**The mean nearest-neighbour distance of WMo2N3 (P-6m2) as a function of thickness of a film with (11-20) faces**

For WMo2N3 (P-6m2), the task is to locate the thickness of a film with (11-20) faces that gives a mean nearest-neighbour distance of 2.072 Å, with a tolerance of 0.002 Å. The runs are done with PBEsol in Quantum ESPRESSO. It is worth keeping in mind that the runs are limited to a fixed set of settings, namely 4.3, 5.7, 7.1 and 8.5 Å.

At 7.1 Å, the starting point, the result is 2.096 Å. Too high, then. To learn which way to go, a second run is made at 8.5 Å, and it gives 2.098 Å. The direction was wrong, and we switch to 5.7 Å, on the other side. There the value is 2.071 Å. With this value inside the tolerance, the search is complete after three runs.